### Finding the biaxial strain in the (010) plane that gives MgZn2CdO4 (Pm) a desired volume per atom

The question addressed here is at which biaxial strain in the (010) plane the volume per atom of MgZn2CdO4 (Pm) reaches 13.03 Å³, within 0.02 Å³, and it is answered by PBEsol calculations in GPAW. Calculations are available only at -1, 0, +1 and +2 %, so the answer can be given only in terms of these settings.

At 0 %, the initial run produces 12.79 Å³.

The present value is too low. Given that stretching a crystal usually gives it more volume, the appropriate step is towards +2 %, and the run at that setting returned 13.02 Å³.

This lies within the tolerance of the target, and the search therefore ends here.